I searched for the strain along [0001] under uniaxial stress that gives Al5CoAg2 (P-3m1) a volume per atom of 15.643 Å³, accepting a deviation of 0.006 Å³. All runs used PET-OMat-S with UPET. Please keep in mind that only -0.8, 0, +0.8 and +1.6 % can be computed. Intermediate settings are not accessible.

At -0.8 %, the calculation gives 15.590 Å³. At this point the result is too low. It is known that stretching a crystal usually gives it more volume, so the search moves to 0 %. This gives 15.631 Å³.

The direction was correct but the step too short, so I went on to +1.6 %, which gave 15.695 Å³. The next setting, +0.8 %, lies between 0 % and +1.6 %, whose results bracket the target. It gave 15.660 Å³. Neither 0 % nor +0.8 % gives a result within the tolerance, although the target of 15.643 Å³ lies between their results and the two are neighbouring settings. The search therefore ends with no match. The better of the two is 0 %, at 15.631 Å³, and a straight line between the results would meet the target near +0.33 %.

For reference, the table below lists all runs described above, in the order in which they were made.

\begin{tabular}{lr}
\hline
strain (\%) & volume per atom (Å³) \\
\hline
-0.8 & 15.590 \\
0 & 15.631 \\
1.6 & 15.695 \\
0.8 & 15.660 \\
\hline
\end{tabular}